Electron affinity of WMoSe2S2 (single layer) as a function of biaxial strain in its plane

The question here is at which biaxial strain in its plane the electron affinity of WMoSe2S2 (single layer) comes within 0.010 eV of 3.774 eV. I answered it with HSE06@PBE calculations in GPAW. The structures used here were relaxed beforehand with PBEsol. My runs can be set up at 0, +0.75, +1.5 and +2.25 % and nowhere else.

A first calculation at 0 % gives 3.505 eV. The first run was at an extreme setting and gave a value that was too low. Only settings on one side of it remain, so I continued with +1.5 %, which gives 3.675 eV. Drawing a straight line through the last two points puts the target at about +2.37 %. At +2.25 %, the closest available setting, the result is 3.780 eV. That result lies close enough to the target of 3.774 eV, and the search stops after three runs.